# Tuning the volume per atom of Ag12Sn3Sb (Pmm2) by strain along [100] under uniaxial stress

We search for the strain along [100] under uniaxial stress that brings the volume per atom of Ag12Sn3Sb (Pmm2) to 18.33 Å³ within 0.01 Å³, using PBEsol in SIESTA. Runs are available at -4.5, -3, -1.5 and 0 % and at no other setting.

We start at 0 % and obtain 18.50 Å³. The value so far is too high. Since stretching a crystal usually gives it more volume, the search moves to −3 %, which gives 18.36 Å³.

The change points the right way but falls short. We go on to −4.5 % and obtain 18.31 Å³. No available setting meets the tolerance. The neighbouring settings −4.5 % and −3 % bracket the target of 18.33 Å³, yet both miss it. Of the two, −4.5 % comes closest at 18.31 Å³. Linear interpolation places the target at about −3.9 %.